This search finds the thickness of a film with (10-10) faces that gives GaCuO2 (P6_3/mmc) a mean nearest-neighbour distance of 1.877 Å, within 0.001 Å. Each run is a PET-MAD-S 1.6 calculation in UPET. Calculations are available only at 5.1, 7.6, 10.2 and 12.7 Å.

At 5.1 Å, the first run yields 1.862 Å. Starting from an end of the range gave a value that was too low. All remaining settings lie on one side, and 10.2 Å is next. The result is 1.875 Å.

The last step went the right way but not far enough. The next run, further on at 12.7 Å, gives 1.878 Å. That result meets the target of 1.877 Å within the tolerance. The search stops after three runs.